Aim: find the biaxial strain in the (110) plane at which ThAl2Au2 (P4/nmm) has a density of 11.247 g/cm³ (tolerance 0.020 g/cm³). Method: PBEsol, run in the unnamed code. Calculations are limited to the settings -1.5, -0.75, 0, +0.75 and +1.5 %.

The first calculation, at -1.5 %, comes out at 11.593 g/cm³.
As the value is too high and stretching a crystal usually lowers its density, the search moves to -0.75 %. This gives 11.516 g/cm³.
From a linear estimate the target lies at about +1.87 %. The run at +1.5 %, as near as is available, gives 11.258 g/cm³.
Inside the tolerance, so search finished. Total: three runs.